A target mean nearest-neighbour distance among crystals that contain lead

Which of 14 crystals that contain lead has a mean nearest-neighbour distance of 3.3473 Å, within 0.0400 Å? We calculate the mean nearest-neighbour distance for one candidate at a time with PET-MAD-S 1.6 in UPET 0.3.1. The mean atomic mass is already known for each candidate and is listed below.

| candidate | structure | mean atomic mass (u) |
|---|---|---|
| PbZrO3 | Amm2 | 69.3 |
| GaPb4 | I4/mmm | 179.7 |
| MgSnPb3S5 | I4mm | 92.5 |
| Li2Mg2Pb2O5 | P-3m1 | 50.6 |
| SiGe4Sn2Pb | Pm | 95.4 |
| PbHCl | P6_3/mmc | 81.2 |
| HfPbO4 | I4_1md | 74.9 |
| Hg4PbTe4Se | R3m | 159.9 |
| CaPb3Se2S2 | P4/mmm | 110.5 |
| Rb2PbO3 | Cmc2_1 | 71.0 |
| Pb4Te2SeS | P2/m | 149.4 |
| SiPbC2 | P6_3mc | 64.8 |
| GePb2Se3 | P-3m1 | 120.7 |
| AlPb | P4/mmm | 117.1 |

The choice is guided by earlier results for crystals that contain lead: those whose mean atomic mass is higher mostly have a mean nearest-neighbour distance that is larger.

Our first calculation, for Li2Mg2Pb2O5, yields 2.2030 Å.

The last result is too low, which points to a crystal with a higher mean atomic mass. For Pb4Te2SeS, with 149.4 u, we get 3.1068 Å.

From a linear estimate based on the last two results, the target lies at a mean atomic mass of about 175.7 u. Among those left, GaPb4 is nearest (179.7 u) and gives 3.3220 Å.

That makes it the crystal the search was after, and it ends after three runs.